The runs below seek the strain along [100] under uniaxial stress at which SiGeO4 (Cmmm) has a minimum direct gap of 2.815 eV, within 0.010 eV. All of them were carried out with PBE in VASP. Runs can be carried out at -2.4, -1.2, 0, +1.2 and +2.4 % and at no other settings.

A first calculation at 0 % returns 2.696 eV. The result is too low, but one run cannot show which way the setting should change, so the next calculation is done at +1.2 %. It gives 2.641 eV. Drawing a straight line through the two most recent results puts the target at about -2.6 %. The closest setting that can be used is -2.4 %, which gives 2.812 eV. This meets the target of 2.815 eV within the tolerance, and the search stopped after three runs in total.